This search concerns PdPtSi2 (P2_1/m): which strain along [100] under uniaxial stress gives a mean nearest-neighbour distance of 2.417 Å, within 0.001 Å? Each run is a PBEsol calculation in Quantum ESPRESSO. The settings available for the runs are -1.5, -1, -0.5 and 0 %, and no others.

The first run, at 0 %, gives 2.426 Å. The current value is too high. From physics, stretching a crystal usually moves its atoms apart. That points us to −1 %, and the run gives 2.421 Å. Following a straight line through the two latest results, the target should lie near −1.80 %. The run at −1.5 %, the nearest setting, gives 2.418 Å. The run at −1.5 % gives 2.418 Å, which meets the target of 2.417 Å. The search ends here after three runs.